# Crystals of space group C2/c that contain oxygen: picking a crystal by its minimum direct gap

Among 9 crystals of space group C2/c that contain oxygen, you look for a minimum direct gap of 3.812 eV, with a tolerance of 0.060 eV. The calculations run one by one in FLEUR MaX-R8.1 with WC. All calculations use geometries relaxed beforehand with PBEsol.

You start from the known mean atomic masses of the candidates, listed below.

```
candidate,mean atomic mass (u)
AlAuO3,54.39
LaNbO4,49.30
SbO2,51.25
Cu2PbO2,73.26
GaAuO3,62.94
CeSnO4,53.80
BiSbO4,65.79
BiO2,80.33
CeHfO4,63.77
```

We pick candidates with a simple rule that holds for crystals of space group C2/c that contain oxygen: a higher mean atomic mass usually comes with a smaller minimum direct gap. For BiSbO4, the first candidate, you obtain 2.787 eV. That is too low, so the next candidate has a lower mean atomic mass: CeSnO4, with 53.80 u. It gives 1.946 eV. CeSnO4 goes against the rule of thumb and takes the value further from the target. Clearly the mean atomic mass alone does not decide, and you carry on. To raise the value, you take LaNbO4, with a lower mean atomic mass (49.30 u), and obtain 3.802 eV. With 3.802 eV, LaNbO4 is close enough to 3.812 eV, and you stop after three runs.